Determination of the shear strain between [001] and [110] that yields a prescribed minimum direct gap in SiO2 (P4_12_12)

For SiO2 (P4_12_12), the shear strain between [001] and [110] giving a minimum direct gap of 7.413 eV within 0.003 eV is searched for, using HSE06 as implemented in VASP. The settings considered here are restricted to 0, +1.5, +3 and +4.5 %.

The search is begun at 0 %, where 7.418 eV is found. The first calculation used the setting at one end of the range and gave a value above the target. The search was accordingly restricted to the remaining side, where +3 % yielded 7.382 eV. Since the target is bracketed by the runs at 0 % and +3 %, an intermediate setting, +1.5 %, is chosen. It yields 7.411 eV. The target is thus reached within the tolerance, and the search was completed after three runs. Exactly 7.413 eV is estimated, by interpolation between the runs, to lie at about +1.07 %.

All runs described above are listed in the table below in the order in which they were performed.

\begin{tabular}{lr}
\hline
strain (\%) & minimum direct gap (eV) \\
\hline
0 & 7.418 \\
3 & 7.382 \\
1.5 & 7.411 \\
\hline
\end{tabular}